## Setting pressure so that Ge2Pb3Se5 (R-3m) has the wanted change in volume per atom

At which pressure does the change in volume per atom of Ge2Pb3Se5 (R-3m) reach −3.6 %, within 0.1 %? We answer this with PET-OMat-S calculations in UPET. We can only run the calculations at 0.5, 1, 1.5 and 2 GPa.

Run one is at 1 GPa. It gives −1.9 %. Too high so far. To learn which way to move, we add a run at 2 GPa, which gives −3.7 %. The result matches the target within the tolerance, so we stop here. Interpolation between the runs puts the exact value of −3.6 % at roughly 1.944 GPa.